The task is to find, among 14 crystals that contain oxygen, one with an elastic constant C11 of 111 GPa, give or take 10 GPa. Each candidate is calculated in turn with PBEsol in VASP 6.6.1.

Previous work has computed the formation energy for each candidate. The table collects these values.

| candidate | formation energy (eV/atom) |
|---|---|
| TiPbSeO2 (P4mm) | −1.84 |
| MgHgO2 (P3m1) | −1.42 |
| Sr2GaSbO6 (Fm-3m) | −2.34 |
| YAlO3 (P3m1) | −3.11 |
| Sr2TiSnO6 (P4/mmm) | −2.79 |
| Ba3ZnP2O (P4/mmm) | −1.25 |
| Sr3SeO2 (P-3m1) | −2.44 |
| PbO (rock salt) | −1.05 |
| Ca2NbAlO6 (Fm-3m) | −3.09 |
| NaTaO3 (cubic perovskite) | −2.71 |
| KTcO4 (I4_1/a) | −1.81 |
| TlTcO4 (I4_1/a) | −1.43 |
| CoO (rock salt) | −0.56 |
| Zn3CdSiSnO8 (R3m) | −1.65 |

Past calculations on crystals that contain oxygen point to a trend. A higher formation energy mostly comes with a lower elastic constant C11. This guides the choice of candidates.

We start with TiPbSeO2. The calculation gives 189 GPa. That is too high, so the next candidate should have a higher formation energy. The choice is MgHgO2, whose formation energy is −1.42 eV/atom. It gives 118 GPa. This crystal is the one the search was looking for.